We want the biaxial strain in the (110) plane at which TiO2 (P4_2/mnm) has a density of 4.513 g/cm³, to within 0.020 g/cm³. To find it we run Buckingham in LAMMPS 22 Jul 2025 at several settings. Only -3, -1.5, 0, +1.5 and +3 % are available as settings for a run.

The first run, at 0 %, gives 4.367 g/cm³.

The value so far is too low. Since stretching a crystal usually lowers its density, the next setting to try is −1.5 %, which gives 4.474 g/cm³.

Right direction, too small a step. So we continue to −3 % and get 4.583 g/cm³.

The search ends without a match. The target of 4.513 g/cm³ lies between the results for −3 % and −1.5 %, which are neighbouring settings, but neither result is within the tolerance. The closer one is −1.5 %, with 4.474 g/cm³. A straight line between the two results reaches the target at about −2.0 %.